### Finding the biaxial strain in the (001) plane that gives Sc2HfGeO7 (Cm) a chosen minimum direct gap

For Sc2HfGeO7 (Cm), the task is to find the biaxial strain in the (001) plane at which the minimum direct gap equals 5.162 eV to within 0.005 eV. The runs below are r2SCAN calculations done in GPAW 26.7.0. The runs can only be made at the following settings: -1, 0, +1 and +2 %.

A first calculation at 0 % yields 5.138 eV. This is too low, and a single run does not show which way to go. So a second run is made at +1 %. It gives 5.105 eV. Following a straight line through the last two points, the target should lie near −0.7 %. So the next run is at −1 %, the closest setting, and gives 5.163 eV. This is within the tolerance, so the search ends after three runs.